Search among crystals of space group P3m1 for a target volume per atom

This report tracks a search among 14 crystals of space group P3m1 for a volume per atom of 23.0 Å³ within 0.7 Å³, using PBEsol in VASP 6.6.1, one candidate per run.

Known mean atomic masses of the candidates:

| candidate | mean atomic mass (u) |
|---|---|
| In2NiAgPd | 100.52 |
| MgZnS2 | 38.45 |
| CdSnPbS3 | 89.08 |
| TiSnS | 66.21 |
| TiCrN2 | 31.97 |
| GaCo3Cu4 | 62.59 |
| Ga3InSb3As | 95.52 |
| Zn2CdHg3Se6 | 109.90 |
| InCu3Au3Sn5 | 124.16 |
| Ga3BAs4 | 64.96 |
| CdHg2PbSe4 | 129.58 |
| CsKGeF6 | 39.85 |
| Zn3CdTe2Se2 | 90.21 |
| CuPdSnBi | 124.41 |

In earlier results for crystals of space group P3m1, the volume per atom is mostly larger where the mean atomic mass is higher. This is used to pick candidates.

1. We start with TiSnS. Its volume per atom comes out as 19.0 Å³.
2. The value falls short, so we choose a higher mean atomic mass. CdSnPbS3, with 89.08 u, gives 23.0 Å³.

The calculation for CdSnPbS3 gives 23.0 Å³, meeting the target. The search ends after two runs.